Search among 11 crystals that contain silicon for a maximum zone-centre phonon frequency without LO shift of 525.52 cm⁻¹, within 20.00 cm⁻¹. Each candidate is calculated separately with PBEsol, using VASP 6.6.1. The table below gives the known mean atomic mass of each candidate.

| candidate | mean atomic mass (u) |
|---|---|
| Ca3Al2Si2 (Immm) | 33 |
| Ni2CuSi (Heusler) | 52 |
| MgSiP2 (P3m1) | 29 |
| WMo3Si8 (Immm) | 58 |
| Co2RuSi3 (P4/mmm) | 51 |
| FeSi (CsCl type) | 42 |
| TiNbSi (P-62m) | 56 |
| TiSiO4 (P2) | 23 |
| SiGe5N8 (R-3m) | 36 |
| HfNiSi (half-Heusler) | 88 |
| SiGe3C4 (P-43m) | 37 |

The choice is guided by earlier results for crystals that contain silicon: in these, a higher mean atomic mass mostly comes with a lower maximum zone-centre phonon frequency without LO shift.

We start with TiNbSi. The result is 489.09 cm⁻¹.

Too low. Next is a crystal with a lower mean atomic mass, namely Co2RuSi3 (51 u), which gives 445.51 cm⁻¹.

The rule of thumb fails for Co2RuSi3, whose result moved away from the target. So the mean atomic mass is not sufficient as a guide, and the search proceeds. Since the value is below the target, we move to a lower mean atomic mass and take FeSi, whose mean atomic mass is 42 u. The result is 330.40 cm⁻¹.

The result for FeSi moved away from the target, against the rule of thumb. The mean atomic mass is therefore not all that counts. The search continues. To raise the result, MgSiP2 is taken next, with a lower mean atomic mass of 29 u. It gives 533.07 cm⁻¹.

The tolerance is met, and the search ends with this crystal.